Finding the biaxial strain in its plane that gives BiSb3S6 (single layer) a chosen electron affinity

The goal is the biaxial strain in its plane at which BiSb3S6 (single layer) has an electron affinity of 5.518 eV, to within 0.010 eV. Each run uses LDA in GPAW. The available settings are -0.8, 0, +0.8 and +1.6 %. No others can be computed.

The first setting tried is 0 %. It yields 5.362 eV. The value is too low, and one point gives no direction. A second run at +0.8 % gives 5.453 eV.

The linear estimate from the last two runs is about +1.37 %. We take +1.6 %, the nearest available, and obtain 5.518 eV. The target is 5.518 eV, and this result lies within the tolerance. We stop here.